### A target degree of spin polarisation near the Fermi level among crystals of space group P-6m2 that contain sulfur

Among 8 crystals of space group P-6m2 that contain sulfur, which has a degree of spin polarisation near the Fermi level of 38 %? We accept a deviation of 1 %. The degree of spin polarisation near the Fermi level comes from PBEsol calculations in GPAW, one candidate at a time. PBE+D3(BJ) was used for the relaxation that preceded these calculations. The table gives the known mean atomic mass of each candidate.

| candidate | mean atomic mass (u) |
|---|---|
| VNiS4 | 39.6 |
| TaFeS4 | 60.8 |
| VMoS4 | 45.9 |
| VWSe2S2 | 76.1 |
| VBiS4 | 64.7 |
| FeSbS4 | 51.0 |
| VCrS4 | 38.5 |
| VWS4 | 60.5 |

In crystals of space group P-6m2 that contain sulfur, a higher mean atomic mass tends to come with a higher degree of spin polarisation near the Fermi level. Earlier results show this, and it steers the next pick.

We start with VCrS4, which gives 10 %. The result falls short of the target, so a higher mean atomic mass is needed. VBiS4 has 64.7 u and gives 27 %. That is too low. So we take a crystal with a higher mean atomic mass: VWSe2S2, at 76.1 u. It gives 38 %. So this crystal is the one. The search took three runs.